The question was which of 10 films with (001) faces would give an ionisation energy of 9.57 eV, with a tolerance of 0.20 eV. Candidates were calculated one after the other with r2SCAN in VASP. The table below gives the mean nearest-neighbour distance for each candidate, taken from calculations made earlier.

| candidate | crystal structure | film | mean nearest-neighbour distance (Å) |
|---|---|---|---|
| Sc2AlN3(001) | C2/m | 17.7 Å | 2.08 |
| TiO2(001) | Pbcn | 9.8 Å | 1.84 |
| MgZnO2(001) | I4_1/amd | 8.5 Å | 2.10 |
| NaBF4(001) | Cmcm | 3.5 Å | 1.56 |
| Cd2P3I(001) | C2/c | 3.7 Å | 2.43 |
| MgC2(001) | I4/mmm | 14.1 Å | 1.57 |
| LaAs(001) | rock salt | 15.5 Å | 3.05 |
| CaTiO3(001) | Pnma | 10.7 Å | 1.96 |
| SnO2(001) | Pbcn | 5.3 Å | 2.00 |
| ZrHfO4(001) | P-42_1m | 12.9 Å | 2.00 |

Earlier results for films with (001) faces showed that those with a larger mean nearest-neighbour distance mostly had a lower ionisation energy, and this guided the choice of candidates. The first candidate was MgZnO2(001), whose ionisation energy came out at 4.60 eV. The result was below the target, and we moved to a smaller mean nearest-neighbour distance with MgC2(001) (1.57 Å), which gave 7.01 eV. Because the last result was too low, NaBF4(001), with a smaller mean nearest-neighbour distance of 1.56 Å, was calculated next and gave 9.62 eV. That result matched 9.57 eV within the tolerance, so the search stopped after three runs.